Finding the strain along [0001] under uniaxial stress at which CaZn2P2 (P-3m1) reaches a chosen band gap

Here I looked for the strain along [0001] under uniaxial stress that gives CaZn2P2 (P-3m1) a band gap of 1.518 eV, allowing a deviation of 0.010 eV. All runs used HSE06@PBE in GPAW 26.7.0. For the crystal structures, a relaxation with another method, PBEsol, was done first. One thing to be aware of is that the setting cannot be varied freely. Runs are possible at -3, -2, -1 and 0 % and at no other values.

I started at 0 %, which gives 1.569 eV. Starting at an extreme setting has a useful consequence here: the value was too high, so every remaining candidate lies on the same side. The next run used −2 % and returned 1.426 eV.

A linear estimate from the last two runs suggests −0.7 %. I ran the nearest available setting, −1 %, and got 1.523 eV. This is close enough to the target of 1.518 eV, and the search ends after three runs.